### Matching a required density among crystals that contain oxygen

Which of 10 crystals that contain oxygen reaches a density of 6.112 g/cm³, within 0.200 g/cm³? Candidates are calculated one after another with PBEsol in VASP.

The candidates, with their known mean atomic mass:

| candidate | mean atomic mass (u) |
|---|---|
| KLi3PbO4 (P-1) | 36.79 |
| SrCaNbGaO6 (I-4) | 38.63 |
| Ba4Zr2HfTiO12 (I4/mmm) | 57.51 |
| Li2PNO2 (Cmc2_1) | 15.14 |
| Mg3FeO4 (Pm-3m) | 24.09 |
| SrNbO3 (Cmcm) | 45.70 |
| ZrHfPb3O7 (I4mm) | 83.61 |
| Au6AsPO8 (P23) | 88.48 |
| ZrSn2Pb3O9 (Cm) | 72.95 |
| InCo2CuO4 (C2/m) | 45.03 |

Earlier results for crystals that contain oxygen show that those with a higher mean atomic mass mostly have a higher density. This guides the choice of the next candidate.

1. The first candidate is Ba4Zr2HfTiO12, with a density of 6.819 g/cm³.
2. To bring the value down, SrNbO3 (mean atomic mass 45.70 u, so lower) is tried: 6.046 g/cm³.

This is close enough to 6.112 g/cm³. The crystal sought has been found after two runs.